The search determines the strain along [1-100] under uniaxial stress at which the volume per atom of NiIr11 (P-6m2) reaches 14.411 Å³ to within 0.008 Å³, using SevenNet-l3i5 calculations in SevenNet 0.13.0. Results are available solely for -1.2, 0, +1.2 and +2.4 %.

The first run, at 0 %, gives 14.361 Å³. With the current value too low, the search moves to +2.4 %, because stretching a crystal usually gives it more volume. This setting gives 14.472 Å³.

A straight line through the last two runs reaches the target at about +1.1 %, and the nearest available setting, +1.2 %, gives 14.416 Å³. This is within the tolerance of the target, and the search ends.

The runs are tabulated below in order of execution.

| strain (%) | volume per atom (Å³) |
|---|---|
| 0 | 14.361 |
| 2.4 | 14.472 |
| 1.2 | 14.416 |